# Selecting one of the crystals that contain potassium by its mean nearest-neighbour distance

Our task is to find, among 11 crystals that contain potassium, a crystal whose mean nearest-neighbour distance equals 2.6094 Å within 0.0500 Å. Calculations with PBEsol in GPAW 26.7.0 are carried out for one candidate at a time. We have at our disposal the mean atomic mass of each candidate, listed in the table below.

<table>
<tr><th>candidate</th><th>structure</th><th>mean atomic mass (u)</th></tr>
<tr><td>KGaS2</td><td>I-42d</td><td>43.2</td></tr>
<tr><td>K10Au2AsP3</td><td>P3m1</td><td>59.5</td></tr>
<tr><td>KSbO3</td><td>Fd-3m</td><td>41.8</td></tr>
<tr><td>K2SrNiN6O12</td><td>Fm-3</td><td>22.8</td></tr>
<tr><td>RbK3Na4Se4</td><td>P-43m</td><td>50.9</td></tr>
<tr><td>KMnAuS2</td><td>I-4m2</td><td>71.0</td></tr>
<tr><td>RbKAl2H8</td><td>Cmmm</td><td>15.5</td></tr>
<tr><td>K2MgCl2F2</td><td>I4/mmm</td><td>30.2</td></tr>
<tr><td>KCSN</td><td>Pbcm</td><td>24.3</td></tr>
<tr><td>K2SnCl6</td><td>P4/mnc</td><td>45.5</td></tr>
<tr><td>RbKNiF6</td><td>F-43m</td><td>33.0</td></tr>
</table>

Among crystals that contain potassium, a higher mean atomic mass has mostly gone together with a larger mean nearest-neighbour distance in earlier results. We use this tendency to choose among the candidates.

The first candidate is KSbO3. Its mean nearest-neighbour distance comes out as 2.1251 Å. As the result is too low, we proceed to K10Au2AsP3, whose mean atomic mass of 59.5 u is higher. The calculation gives 2.9219 Å. The last two results suggest, on a straight line, a mean atomic mass of about 52.6 u. We therefore calculate RbK3Na4Se4, whose mean atomic mass of 50.9 u is the closest remaining, and obtain 3.1391 Å. Contrary to the guide, the value for RbK3Na4Se4 departs from the target. The mean atomic mass does not account for everything, and the search is continued. As the result is too high, we proceed to KGaS2, whose mean atomic mass of 43.2 u is lower. The calculation gives 2.5022 Å. Joining the last two results by a straight line, we expect the target at a mean atomic mass of roughly 44.5 u. Among the candidates left, K2SnCl6 (45.5 u) is nearest, and its result is 2.6209 Å. This crystal is therefore the one sought, and the search ends here.